To see at which share of Ge replaced by Ti GeO2 (P3_221) attains a lattice parameter a of 5.093 Å, within 0.030 Å, we run a sequence of calculations with SevenNet-l3i5 in SevenNet. It is worth stating the constraint explicitly: the only settings available for runs are 0, 33.3, 66.7 and 100 %.

A first run at 33.3 % yields 5.494 Å. The result lies above the target, and one run alone does not tell us the direction. At 66.7 % we get 5.621 Å. The step led away from the target, so we switch to 0 % on the other side, which gives 5.101 Å. That lies within the tolerance of the target, so the search ends here.

It helps to have the runs side by side, so here they are in the order in which they were performed.

\begin{tabular}{lr}
\hline
share replaced (\%) & a (Å) \\
\hline
33.3 & 5.494 \\
66.7 & 5.621 \\
0 & 5.101 \\
\hline
\end{tabular}